### Finding the share of Sr replaced by Ca that gives SrTe (rock salt) a chosen Debye temperature

I looked for the share of Sr replaced by Ca at which the Debye temperature of SrTe (rock salt) reaches 219.50 K, within 2.00 K, by calculating it with PBEsol in Quantum ESPRESSO. Only 0, 25, 50, 75 and 100 % can be used as settings.

The first run, at 0 %, gives 210.34 K. The value from the first run, taken at an end of the range, was too low. The settings left to try all lie on the same side of it. Of these, 25 % is next, with a result of 218.43 K. This falls within the tolerance, which ends the search after two runs.